The aim is to determine the pressure for which NbB2 (P6/mmm) attains a lattice parameter a of 3.1008 Å, within a tolerance of 0.0020 Å. The calculations are carried out in VASP with PBE. Calculations are available only at the following settings: 0, 2.5, 5 and 10 GPa.

The initial setting is 5 GPa, and the corresponding result is 3.0929 Å. So far the result is too low. It is known that pressure usually shortens the lattice parameters. The search therefore moves to 2.5 GPa, which yields 3.1006 Å. The deviation from the target is within the tolerance, and the search stops here.